A search of crystals of space group Pmm2 by maximum zone-centre phonon frequency without LO shift

The question is which of 11 crystals of space group Pmm2 has a maximum zone-centre phonon frequency without LO shift of 296 cm⁻¹, within 10 cm⁻¹. I calculated the maximum zone-centre phonon frequency without LO shift for one candidate at a time, with rev-vdW-DF2 in CP2K 2026.2. The volume per atom of every candidate is already known from earlier calculations. I have listed them below.

```
candidate  volume per atom (Å³)
ZnSnAsP                   24.90
ZrSiC2                    12.64
GaInSbN                   21.88
TiNbW2Si4                 15.11
NbWMo2S8                  18.37
GaInSbP                   28.21
GaInSbAs                  29.94
BaPbAsI                   51.13
SrPbPI                    45.06
Al3InSbP3                 24.24
Si2GeSn                   24.85
```

The choice was guided by earlier results for crystals of space group Pmm2. In those, a larger volume per atom mostly came with a lower maximum zone-centre phonon frequency without LO shift.

GaInSbAs came first. Its maximum zone-centre phonon frequency without LO shift is 232 cm⁻¹.

That is too low. So the next candidate has a smaller volume per atom: GaInSbP, at 28.21 Å³. It gives 296 cm⁻¹.

So this is the crystal that meets 296 cm⁻¹.